### Finding the thickness of a film with (110) faces at which AlCo (CsCl type) reaches a chosen surface energy

Calculations with PBE in GPAW 26.7.0 with local orbitals are used to find out which thickness of a film with (110) faces brings the surface energy of AlCo (CsCl type) to 2.263 J/m², to within 0.004 J/m². No settings other than 4, 8.1, 12.1 and 16.1 Å can be used in the calculations.

Starting at 8.1 Å, the calculated value is 2.299 J/m².

Because the result is too high and the direction is not yet known, a second run is made at 12.1 Å. This gives 2.261 J/m². The result is within the tolerance, so the search is complete after two runs.